Locating a desired value of effective electron mass among crystals that contain bromine

Among 13 crystals that contain bromine, a crystal with an effective electron mass of 0.301 mₑ, within 0.020 mₑ, was sought by calculating the effective electron mass of one candidate after another with r2SCAN in the unnamed code. Values of the minimum direct gap from earlier calculations are available for all candidates and are given in the table.

| candidate | structure | minimum direct gap (eV) |
|---|---|---|
| InSb2BrO4 | P4/mmm | 2.099 |
| Cs2Pb2IBr2Cl3 | Pmm2 | 1.971 |
| BiBrO | Pnma | 3.307 |
| CsRbPb2Br6 | Pmn2_1 | 3.360 |
| LiCuIBr | P3m1 | 2.210 |
| Te6Br2O11 | Cmcm | 3.031 |
| Cs2Cd2Br3Cl3 | Pmm2 | 1.738 |
| NbGaBr6 | R-3 | 0.932 |
| AcBr3 | P6_3/m | 4.623 |
| Cd3Br4F2 | I4/mmm | 2.553 |
| RbPb2AsBr2 | P-6m2 | 0.415 |
| Rb2IBrO6 | R3m | 3.813 |
| K2SiI5Br | I4mm | 0.496 |

For crystals that contain bromine, earlier calculations indicate that the effective electron mass is mostly larger where the minimum direct gap is larger. The search made use of this.

The first candidate is BiBrO, whose effective electron mass comes out as 0.593 mₑ. Too high a value calls for a smaller minimum direct gap, so Cs2Cd2Br3Cl3, with 1.738 eV, follows and gives 0.228 mₑ. A straight line through the last two results puts the target at a minimum direct gap of about 2.052 eV. Of the remaining candidates, InSb2BrO4 comes closest with 2.099 eV, and it gives 0.260 mₑ. A linear estimate from the two latest results places the target near a minimum direct gap of 2.562 eV. The nearest remaining crystal is Cd3Br4F2 (2.553 eV), which yields 0.292 mₑ. This crystal is therefore the one that was sought, and the search ended there.